### Screening crystals of two elements for a chosen band gap

In this section I try to find which of 9 crystals of two elements has a band gap of 2.946 eV to within 0.090 eV, calculating the band gap of one candidate after another with SCAN in GPAW. These calculations start from crystal structures which had been relaxed with HSE06 beforehand.

Each candidate is listed below together with its mean atomic mass, which was known in advance.

```
candidate  structure  mean atomic mass (u)
WO3        ReO3 type                  58.0
TiO2        I4_1/amd                  26.6
Ga2Ru           Fddd                  80.2
ZnS           P6_3mc                  48.7
SnS2           Fd-3m                  60.9
SnO2          P6_322                  50.2
GeS2           I-42d                  45.6
SiO2          P6_322                  20.0
SnSe2          Fd-3m                  92.2
```

Previous results for crystals of two elements reveal a tendency for a higher mean atomic mass to accompany a smaller band gap, and the candidates were chosen with this in mind. The search begins with SnO2, for which the calculation gives 2.776 eV. The result is too low, which points to a lower mean atomic mass. The next candidate is therefore GeS2, with a mean atomic mass of 45.6 u, and it gives 3.003 eV. As this falls within the allowed deviation from 2.946 eV, this crystal is the one that was sought, and the search stopped here.